Target: a mean nearest-neighbour distance of 2.53 Å for MgCu2 (cubic Laves), within 0.01 Å. Parameter: pressure. Method: PBE in GPAW. Runs are limited to 0, 5, 10, 15 and 20 GPa.

The search starts at 0 GPa, with a result of 2.64 Å. Pressure usually brings the atoms closer together, and the value so far is too high. The next run accordingly uses 10 GPa and yields 2.56 Å. A straight line through the last two runs reaches the target at about 13.8 GPa. The nearest available setting is 15 GPa, which gives 2.53 Å. This is within the tolerance, and the search ends.

The table below gives the complete sequence of runs.

```
pressure (GPa)  mean nearest-neighbour distance (Å)
0                                              2.64
10                                             2.56
15                                             2.53
```